Task: tune the strain along [001] under uniaxial stress until Zn2PbBi (Pm) has a uniaxial stress of 0.5 GPa, within 0.1 GPa. All runs are PBE in Quantum ESPRESSO 7.5. The available settings are limited to -1.6, -0.8, +0.8 and +1.6 %, and the answer must be sought among these.

Run 1 at +0.8 % gives 0.3 GPa.
+1.6 % is the next setting to try, since the current value is too low and more stretching needs more tensile stress. It comes out at 0.6 GPa.
This falls within the tolerance of the target, and the search ends after two runs.